At which pressure does the mean nearest-neighbour distance of ZnHgS2 (P3m1) reach 2.360 Å, within 0.002 Å? Runs with PBEsol in the unnamed plane-wave code answer this. The choice is limited to 0, 1, 2 and 3 GPa, since calculations are possible at these settings and at no others.

The search begins at 1 GPa, with a result of 2.372 Å. It is known that pressure usually brings the atoms closer together. Because the current value is too high, the next run used 3 GPa and obtained 2.351 Å. Drawing a straight line through the last two results puts the target near 2.1 GPa. The run at 2 GPa, the nearest setting, gives 2.361 Å. That result is within the tolerance, and the search stops after three runs.